## The mean nearest-neighbour distance of crystals that contain silicon: finding a match to a target

The task: find which of 9 crystals that contain silicon reaches a mean nearest-neighbour distance of 2.3404 Å, within 0.0300 Å, calculating one candidate at a time with LDA in CP2K.

Each candidate comes with a known mean atomic mass, listed below.

| candidate | structure | mean atomic mass (u) |
|---|---|---|
| Ti2Si | Fd-3m | 41.27 |
| SiSe2 | P3_121 | 62.01 |
| Si7C | Amm2 | 26.08 |
| ZnSiB2C | Pmn2_1 | 25.42 |
| MoSi2 | I4/mmm | 50.71 |
| CaTiSiO5 | C2/c | 24.50 |
| Cu2HgSiTe4 | I-42m | 108.27 |
| SiGeO4 | P2_1/c | 27.45 |
| Zr2SiAs | Pmn2_1 | 71.36 |

The choice is guided by earlier results for crystals that contain silicon: where the mean atomic mass is higher, the mean nearest-neighbour distance is mostly larger as well. The search starts with MoSi2: 2.5700 Å. This is more than the target, which points toward a lower mean atomic mass. SiGeO4, with 27.45 u, gives 1.7716 Å. Linear estimate from the last two results: a mean atomic mass of about 44.02 u. Next is Ti2Si, nearest at 41.27 u, giving 2.4536 Å. After three runs, the search ends without a match. The mean atomic mass sought lies between 27.45 u and 41.27 u, and none of the remaining candidates has a value there. The nearest was Ti2Si's, at 2.4536 Å.